Target: a Fermi velocity of 3.743 ×10⁵ m/s for TaCoRhRu (Pmmm), with a tolerance of 0.007 ×10⁵ m/s. We vary the pressure and calculate each case with PBE in VASP. Only 0, 2.5, 5 and 7.5 GPa are possible settings for a run here.

The first calculation is at 0 GPa, and it gives 3.698 ×10⁵ m/s. The first run used a setting at the end of the range. Its result was too low. Only settings on one side remain. The next run uses 2.5 GPa. It gives 3.744 ×10⁵ m/s.

This is close enough to 3.743 ×10⁵ m/s, within the tolerance. The search ends after two runs. Exactly 3.743 ×10⁵ m/s lies, by interpolation, at about 2.45 GPa.